We calculate the density of states near the Fermi level of 11 crystals that contain cobalt one by one with LDA in GPAW until one reaches 0.41 states/eV per atom within 0.04 states/eV per atom. We use crystal structures that were relaxed beforehand with PBE.

The mean atomic mass of each candidate is already known and appears in the following table.

| candidate | structure | mean atomic mass (u) |
|---|---|---|
| MnCoB2 | Pmn2_1 | 33.87 |
| TiGa5Co | P4/mmm | 65.06 |
| NbCo6Mo | P-6m2 | 67.81 |
| NbAlCo2 | P4/mmm | 59.44 |
| FeCo2Pd | P4mm | 70.03 |
| CoMoGe | P-62m | 75.84 |
| Al4CoRh | R-3m | 44.96 |
| Co2RuSi6 | P-3m1 | 43.05 |
| MnFeCo3Ni3 | P-4m2 | 57.96 |
| Co3Rh | Cmmm | 69.93 |
| Li2MnCoAs2 | P-4m2 | 46.27 |

The choice follows a trend from earlier results for crystals that contain cobalt: where the mean atomic mass is higher, the density of states near the Fermi level is mostly higher as well. For the first candidate, NbAlCo2, the calculation yields 0.75 states/eV per atom. We continue with Li2MnCoAs2, whose mean atomic mass is lower at 46.27 u, because the last result is too high. This yields 0.73 states/eV per atom. This is too high, so we turn to a crystal with a lower mean atomic mass: Co2RuSi6, with 43.05 u, which gives 0.38 states/eV per atom. This crystal meets the target of 0.41 states/eV per atom, and the search stops.